Among 12 crystals of space group Imm2, we search for one whose mean nearest-neighbour distance equals 2.197 Å to within 0.030 Å. Each candidate is calculated in turn with LAK in VASP 6.6.1. We start from the mean atomic mass of the candidates, which is known and listed here.

```
candidate   mean atomic mass (u)
Si2Ge3Sn                      65
Ti2Ta2NbC5                    61
Hf2SiGeO8                     49
Si3Ge5Pb2                     86
Zr2SiGeO8                     34
TaNbN2                        75
Ga2InN3                       49
Mg3Te2Se                      68
TaNbP2                        84
Si2GeSnC2                     45
Ti2SiGeO8                     27
Hf2NbCN2                      82
```

Within crystals of space group Imm2, earlier results link a higher mean atomic mass to a larger mean nearest-neighbour distance in most cases, which offers a guide for the search.

1. A first calculation on Si2GeSnC2 yields 2.034 Å.
2. That falls short of the target, which points to a higher mean atomic mass. The next candidate is Ti2Ta2NbC5 (61 u), and it yields 2.209 Å.

Since this result falls within the tolerance, this is the crystal that was sought, found after two runs.